This search looks for the biaxial strain in the (11-20) plane that gives V2O3 (R-3c) a volume per atom of 10.037 Å³. The tolerance is 0.005 Å³. Each run uses r2SCAN in VASP. Only -1, -0.5, 0, +0.5 and +1 % can be used. Other settings are not available for runs.

First run: at 0 %, the value is 10.056 Å³.

So far the result is too high. Since stretching a crystal usually gives it more volume, the search moves to -0.5 %. That run gives 10.039 Å³. The target is met. The search ends here, after two runs.